Finding the biaxial strain in the (001) plane that gives In2AsP (P-4m2) the wanted volume per atom

We want to find the biaxial strain in the (001) plane at which In2AsP (P-4m2) has a volume per atom of 29.023 Å³, give or take 0.080 Å³. To find it, we run PBE in CP2K 2026.2. Runs exist for -3, -1.5, 0, +1.5 and +3 %. Those are the only settings we can pick from.

The first run, at −1.5 %, gives 27.850 Å³. The value so far is too low. We know that stretching a crystal usually gives it more volume, so the next setting should lie on the side that corrects this. That points to +1.5 %, which gives 28.638 Å³. Using a straight line through the two latest runs, we'd expect the target at about +3.0 %. We run the nearest setting, +3 %, and get 29.000 Å³. That is within the tolerance, so the search ends here, after three runs.